Finding the share of P replaced by Ge that gives AlInP2 (P-4m2) a set lattice parameter c

For AlInP2 (P-4m2), the share of P replaced by Ge that gives a lattice parameter c of 5.6466 Å, within 0.0070 Å, is sought with LDA calculations in CP2K 2026.2. Runs can be made at 0, 6.25, 12.5 and 25 % and at no other settings.

At 0 %, the result is 5.6251 Å. The first run used the extreme setting and gave a value that is too low, so only settings on one side remain. The next is 6.25 %, which gives 5.6610 Å. No available setting hits 5.6466 Å. The results for the neighbours 0 % and 6.25 % bracket it without either falling within tolerance. The best is 6.25 % at 5.6610 Å. Linear interpolation estimates about 3.7 %.